## Searching crystals that contain nitrogen for a target effective hole mass

The effective hole mass should be 1.5 mₑ, within 0.1 mₑ. Candidates: 11 crystals that contain nitrogen, calculated in turn with PBE in VASP.

The candidates and their minimum direct gaps, as found in earlier calculations, are as follows.

```
candidate,minimum direct gap (eV)
Sc5Ga2N7 (C2/m),1.0
LiZnN (half-Heusler),0.5
Ga2InN3 (Imm2),0.6
YSc2InN4 (P4mm),0.4
Al2In5N7 (R-3m),0.5
Sc2Ga3InN6 (Amm2),0.8
YScBN3 (Pm),1.0
Sc3AlInN5 (Cm),1.5
Sc3AlIn2N6 (P3m1),1.5
Y2ScInN4 (R-3m),1.5
Si5GeN8 (Cc),4.2
```

Earlier results for crystals that contain nitrogen show that those with a larger minimum direct gap mostly have a larger effective hole mass. This guides the choice of the next candidate.

Run 1, Al2In5N7: 0.7 mₑ. Below target. Next is Sc3AlInN5, with a larger minimum direct gap of 1.5 eV: 0.6 mₑ. The result for Sc3AlInN5 moved away from the target, against the rule of thumb. Minimum direct gap is not all that counts. The search continues. To bring the value up, Si5GeN8 is chosen for its larger minimum direct gap (4.2 eV). Result: 1.5 mₑ. The result is close enough to 1.5 mₑ, and the search ends with this crystal.